### Searching crystals that contain cadmium for a given longitudinal speed of sound

Among 9 crystals that contain cadmium, we seek a longitudinal speed of sound of 3.19 km/s, allowing a deviation of 0.08 km/s. Calculations with PBEsol in the unnamed plane-wave code proceed one candidate at a time.

Earlier calculations give the volume per atom of each candidate, as the following table lists.

\begin{tabular}{lrr}
\hline
candidate & structure & volume per atom (Å³) \\
\hline
CdO & wurtzite & 16.085 \\
Mg2ZnCd3O6 & Cm & 13.860 \\
Ca3La3Cd2 & R-3m & 31.264 \\
Cd5HgTe6 & P3m1 & 34.242 \\
HfCdN2 & I4\_1/amd & 12.529 \\
Mg2ZnCd3Te6 & P31m & 32.824 \\
MgZnCd2Te4 & Pm & 32.311 \\
Mg3ZnCd2Se3S3 & P31m & 24.320 \\
MgCdPb2P4 & I-4 & 26.358 \\
\hline
\end{tabular}

The choice of the next candidate follows a trend seen in earlier results for crystals that contain cadmium: a larger volume per atom mostly comes with a lower longitudinal speed of sound. We begin with Mg2ZnCd3O6, which gives 5.20 km/s. Since the result exceeds the target, the next candidate has a larger volume per atom. We take Mg2ZnCd3Te6 (32.824 Å³) and find 3.39 km/s. Too high a value calls for a larger volume per atom. With 34.242 Å³, Cd5HgTe6 fits, and its calculation yields 3.10 km/s. After three runs, the search ends without a match. The results so far, together with the rule that guides the search, place the wanted crystal at a volume per atom between 32.824 Å³ and 34.242 Å³, but none of the untried candidates falls in that range. The closest result belongs to Cd5HgTe6, at 3.10 km/s.